Among 11 crystals of space group P6/mmm, we look for a maximum zone-centre phonon frequency without LO shift of 873 cm⁻¹, give or take 10 cm⁻¹. The candidates are calculated one after another using rev-vdW-DF2 in CP2K.

For each candidate, the volume per atom is known from earlier calculations and appears below.

```
candidate,volume per atom (Å³)
LaYGa4Rh6,17.473
BaSn5,31.500
Zr,23.012
Nb,18.407
LaYAl4Rh6,17.317
Ti,16.788
BaGa2,29.022
LaGa2,23.892
TiB2,8.499
Ta,18.343
LaAg2,24.674
```

We let earlier results for crystals of space group P6/mmm guide the choice. In those, the ones with a larger volume per atom mostly have a lower maximum zone-centre phonon frequency without LO shift.

Our first calculation is for LaAg2, and it gives a maximum zone-centre phonon frequency without LO shift of 145 cm⁻¹. We need to go up, so we try a smaller volume per atom: TiB2 at 8.499 Å³, which gives 877 cm⁻¹. With this result within the tolerance, we have found our crystal after two runs in total.